Which of the crystals with the zinc-blende structure had the wanted volume per atom

Which of 11 crystals with the zinc-blende structure had a volume per atom of 15.4 Å³, within 0.7 Å³? The volume per atom was calculated for one candidate at a time with WC in SIESTA.

Each candidate's mean atomic mass was already available and is listed below.

| candidate | mean atomic mass (u) |
|---|---|
| SiC | 20.0 |
| GaAs | 72.3 |
| InP | 72.9 |
| BeO | 12.5 |
| SnC | 65.4 |
| CdTe | 120.0 |
| GeC | 42.3 |
| InN | 64.4 |
| MgSe | 51.6 |
| GeSn | 95.7 |
| BP | 20.9 |

Previous calculations on crystals with the zinc-blende structure had shown a tendency for the volume per atom to be larger when the mean atomic mass was higher. That tendency guided which candidate came next.

The calculation for SnC, the first candidate, gave 16.4 Å³. The value was too high, pointing to a lower mean atomic mass. The next candidate, InN with 64.4 u, gave 15.9 Å³. The match was close enough to 15.4 Å³, and the search among the crystals ended with this one.